Calculations with PBE in the unnamed plane-wave code were used to find, among 15 films with (001) faces, one whose electron affinity is 2.7 eV, within 0.2 eV. One candidate was calculated at a time. The band gap of each candidate is known from earlier calculations and is listed below.

```
candidate	crystal structure	film	band gap (eV)
In2WO6(001)	P4_2/mnm	9.6 Å	1.42
YTaO4(001)	P2_1	5.4 Å	2.36
ScN(001)	rock salt	6.8 Å	0.18
HfTiO4(001)	P2/c	10.3 Å	2.27
SnF2(001)	P4_12_12	15.0 Å	3.06
MgGeO3(001)	C2/m	17.2 Å	1.43
WPbO4(001)	I4_1/a	6.1 Å	3.67
TiO2(001)	P2_1/c	7.5 Å	2.84
SnO2(001)	rutile	9.7 Å	0.51
CdAs(001)	Pbca	4.1 Å	1.07
CaBr2(001)	rutile	6.6 Å	4.01
ScAlN2(001)	–	9 Å, Al at the surface	0.55
GeO2(001)	rutile	8.7 Å	0.49
PbSe(001)	rock salt	15.6 Å	0.76
HfO2(001)	P2_1/c	5.3 Å	4.29
```

The candidates were chosen with the help of earlier results for films with (001) faces, in which a larger band gap mostly goes together with a smaller electron affinity.

The first calculation was done for In2WO6(001) and gave an electron affinity of 3.5 eV. The result exceeded the target, and HfTiO4(001), whose band gap was 2.27 eV, was chosen for its larger band gap. It gave 3.8 eV. Against the rule of thumb, HfTiO4(001) took the result further from the target. Evidently the band gap is not the only thing that matters, and the search went on. To bring the result down, WPbO4(001) was taken next, as its band gap of 3.67 eV is larger. It gave 3.7 eV. Too high a result was obtained, and the next candidate, HfO2(001), was picked for its larger band gap of 4.29 eV. Its result is 2.8 eV. The tolerance is met, so this is the crystal that was being looked for.